We now ask at which thickness of a film with (11-20) faces the electron affinity of LiCuBrCl (P3m1) reaches 2.75 eV, to within 0.03 eV, and we answer this with calculations using PBEsol in GPAW with local orbitals. The only settings at which we can run the calculation are 3.9, 7.8, 11.6 and 15.5 Å.

The search opens with a run at 7.8 Å, which gives 2.49 eV. Since the result is too low and one point does not reveal the direction, we try 11.6 Å next and obtain 2.68 eV. We are moving in the right direction but have not gone far enough. Continuing to 15.5 Å, we obtain 2.76 eV. This meets the target of 2.75 eV within the tolerance, which brings the search to an end.

All of the runs described above appear in the table below, which keeps them in the order in which they were made.

```
thickness (Å)  electron affinity (eV)
7.8                              2.49
11.6                             2.68
15.5                             2.76
```